Problem: at which thickness of a film with (110) faces does the electron affinity of MgZnO2 (P4/mmm) reach 3.36 eV, within 0.01 eV? Calculations with PBEsol in Quantum ESPRESSO answer this. Runs can be carried out at 4.2, 6.4, 8.5 and 10.6 Å and at no other setting.

A first calculation at 8.5 Å returns 3.29 eV.

Too low, direction unknown. Second run at 10.6 Å: 3.26 eV.

Wrong direction. The next run, at 6.4 Å on the other side, gives 3.33 eV.

The step was in the right direction but too small. At 4.2 Å, further along, the value is 3.36 eV.

The tolerance is met, so no further run is needed.